### Screening crystals of space group P4/mmm for a target mean nearest-neighbour distance

Which of 9 crystals of space group P4/mmm has a mean nearest-neighbour distance of 2.78 Å, within 0.05 Å, is determined by calculating the mean nearest-neighbour distance of one candidate at a time with PET-OMat-S+D3(BJ) in UPET.

Known values of the mean atomic mass are available for all candidates and are given in the following table.

| candidate | mean atomic mass (u) |
|---|---|
| Rb3HI2 | 85 |
| K5PH2 | 29 |
| K2MgNiF6 | 28 |
| RbKIBr | 83 |
| Sc5AlN6 | 28 |
| CsRbSn2I6 | 122 |
| K2SrH2Br2 | 47 |
| YAlN2 | 36 |
| MgZrAl2O6 | 27 |

The selection relies on a trend seen in earlier results for crystals of space group P4/mmm: a higher mean atomic mass mostly accompanies a larger mean nearest-neighbour distance. CsRbSn2I6 is calculated first. Its mean nearest-neighbour distance is 3.34 Å. With the value too high, the next choice is Rb3HI2, whose mean atomic mass of 85 u is lower. The calculation gives 3.28 Å. The result is too high. The next candidate therefore has a lower mean atomic mass: K2SrH2Br2, at 47 u, which gives 2.82 Å. This lies within the tolerance, which identifies this crystal as the one sought.